### Setting the strain normal to the plane of Si7SnC8 (P3m1) by means of biaxial strain in the (0001) plane

Runs with r2SCAN in VASP are used to find the biaxial strain in the (0001) plane at which Si7SnC8 (P3m1) reaches a strain normal to the plane of -0.29 %. A deviation of up to 0.03 % is accepted. Calculations are available only at -1.6, -0.8, +0.8 and +1.6 %.

Run 1 is at -1.6 % and gives 0.32 %.

A result that is too high calls for a change of setting. The change is chosen because a crystal that is stretched in a plane usually gets thinner across it. -0.8 % is taken next. It yields 0.16 %.

A linear estimate from the last two runs puts the target near +1.45 %. The closest setting that can be used is +1.6 %. The run there gives -0.30 %.

The target of -0.29 % is reached within the tolerance. The search ends after three runs.